# Searching among crystals of two elements for a given net spin moment per atom

The question is which of 14 crystals of two elements reaches a net spin moment per atom of 1.51 μB, within 0.07 μB. We answer it by calculating one candidate after the other with PBEsol in GPAW 26.7.0. The atomic positions and cell shapes come from an earlier relaxation with PBE. For each candidate, the table lists the density of states near the Fermi level from earlier calculations.

| candidate | structure | DOS within 0.2 eV of the Fermi level (states/eV per atom) |
|---|---|---|
| Ni4N | Pm-3m | 1.587 |
| NiPd | C2/m | 1.593 |
| FePd | NiAs type | 0.844 |
| Co2Pd | CdI2 type | 0.889 |
| FeNi | P4/nmm | 0.919 |
| Co3Rh | Cu3Au type | 1.346 |
| Co3Cu | P-6m2 | 1.032 |
| CoPt | P4/mmm | 1.166 |
| ScNi5 | P6/mmm | 1.019 |
| Fe4Pd | R-3m | 0.924 |
| MnPd | NiAs type | 0.687 |
| FeSi | rock salt | 1.469 |
| MnBi | NiAs type | 0.493 |
| ZrCo2 | cubic Laves | 1.314 |

A useful guide comes from earlier results for crystals of two elements. Those with a higher density of states near the Fermi level mostly have a smaller net spin moment per atom, so we pick candidates with this in mind.

First we calculate NiPd and find 0.53 μB. The value lies below the target. Moving to a lower density of states near the Fermi level, we calculate CoPt, whose density of states near the Fermi level is 1.166 states/eV per atom, and get 1.14 μB. A linear estimate from the last two results points to a density of states near the Fermi level of about 0.907 states/eV per atom. Of those left, FeNi is nearest at 0.919 states/eV per atom. It gives 1.54 μB. That is close enough to the target of 1.51 μB, so this crystal is our answer.